PBE calculations in VASP locate the pressure that gives Zr2Hf5N7 (C2/m) a lattice parameter b of 3.1893 Å, within 0.0020 Å. The setup permits calculations at 0, 3, 6 and 9 GPa and at no other settings.

The search begins at 0 GPa, which gives 3.2121 Å.

The current result is too high, and pressure usually shortens the lattice parameters. The search therefore tries 6 GPa next and obtains 3.1887 Å.

This is close enough to 3.1893 Å to meet the tolerance, so no further runs follow.